Search over biaxial strain in the (110) plane for a chosen density in NaNbO3 (P4/mbm)

At which biaxial strain in the (110) plane does the density of NaNbO3 (P4/mbm) come to 4.55 g/cm³, within 0.01 g/cm³? Calculations with PBE in VASP are used to answer this. Calculations are available only at the following settings: -1, 0, +1 and +2 %.

The first run, at 0 %, gives 4.46 g/cm³.

Because stretching a crystal usually lowers its density, a value that is too low points the search towards −1 %, where the result is 4.54 g/cm³.

That is close enough to 4.55 g/cm³, and no further runs are made. In total two runs were needed.